Among 9 crystals of space group P-4m2 that contain iridium, a crystal is sought whose lattice parameter a equals 5.1258 Å to within 0.0500 Å. Candidates are calculated one after the other with MACE-MPA-0 in MACE 0.3.16. For all candidates, the mean atomic mass is available beforehand. The values are as follows.

| candidate | mean atomic mass (u) |
|---|---|
| NiPd2IrGe2 | 101.50 |
| Al2CuPt2Ir | 116.65 |
| NbIr2Mo5 | 119.64 |
| TaIr2Mo5 | 130.64 |
| TiIr2Mo5 | 114.01 |
| Al2Co2CuIr | 71.27 |
| TiNb3Ir8 | 155.36 |
| Nb2Co3Ir3 | 117.41 |
| TiCo3Ir3Mo | 112.16 |

The choice is guided by earlier results for crystals of space group P-4m2 that contain iridium, in which those with a higher mean atomic mass mostly also have a larger lattice parameter a.

1. A first calculation for NiPd2IrGe2 yields 3.7308 Å.
2. This is too low, so a crystal with a higher mean atomic mass is taken next: TaIr2Mo5, whose mean atomic mass is 130.64 u. It gives 4.9727 Å.
3. The result lies below the target. Moving to a higher mean atomic mass, the next candidate is TiNb3Ir8, at 155.36 u, and it gives 5.1588 Å.

This crystal is the one looked for, and no further candidates need to be examined.